To find the biaxial strain in the plane normal to [001] at which ZnS (wurtzite) attains a volume per atom of 18.85 Å³, within 0.08 Å³, we performed a series of PBE calculations with the unnamed code. Since runs are possible only at -4.65, -2.77, -1.22, -0.57, 0 and +1.14 %, the answer is restricted to these values.

An initial calculation at 0 % yields 20.19 Å³. It is known that stretching a crystal usually gives it more volume. As the current result was too high, this pointed to -2.77 % as the next setting, and the run there gave 19.39 Å³. A straight line through the last two results reaches the target at about -4.64 %. The nearest available setting is -4.65 %, which gives 18.86 Å³. The result is thus within the tolerance, and the search concluded after three runs in total.